Finding a crystal of a chosen surface energy among films that contain iridium

A search is made among 16 films that contain iridium for a surface energy of 1.188 J/m², within 0.080 J/m². One candidate at a time is calculated, with r2SCAN in VASP. Values of mean nearest-neighbour distance from earlier calculations are given for each candidate in the table below.

| candidate | crystal structure | film | mean nearest-neighbour distance (Å) |
|---|---|---|---|
| IrGe(001) | Pnma | 6.3 Å | 2.4528 |
| NiIrSi2(100) | Pmn2_1 | 6.9 Å | 2.2855 |
| NiIrSi4(11-20) | R-3m | 3.9 Å | 2.2902 |
| IrRu(11-20) | R-3m | 5.4 Å | 2.5436 |
| ZrIr2MoSi2(100) | Pmn2_1 | 5.7 Å | 2.4553 |
| IrRu3(100) | Imm2 | 5.4 Å | 2.5225 |
| IrAs2(010) | P2_1/c | 9.1 Å | 2.3990 |
| BaIr2B2(101) | I4/mmm | 3.7 Å | 2.2771 |
| Zr2Ir(101) | I4/mcm | 4.3 Å | 2.5929 |
| IrRuO4(010) | Cmmm | 9.5 Å | 1.9436 |
| CuIr(11-20) | R-3m | 5.3 Å | 2.4968 |
| IrSi2(111) | fluorite | 9.8 Å | 2.4257 |
| IrMo(001) | Pmma | 9.6 Å | 2.6910 |
| Ba2IrO4(001) | I4/mmm | 6.6 Å | 2.2471 |
| NiIrSiGe(110) | Pmm2 | 4.5 Å | 2.3804 |
| IrWO4(010) | Cmmm | 6.7 Å | 1.9648 |

Earlier results for films that contain iridium show that those with a larger mean nearest-neighbour distance mostly have a higher surface energy. This was used to guide the choice.

IrRu(11-20) is calculated first. Its surface energy comes out as 3.109 J/m². The result is too high, so a crystal with a smaller mean nearest-neighbour distance is taken next: IrWO4(010), with 1.9648 Å. It gives 1.227 J/m². This crystal matches the target, so the search is stopped. Total: two runs.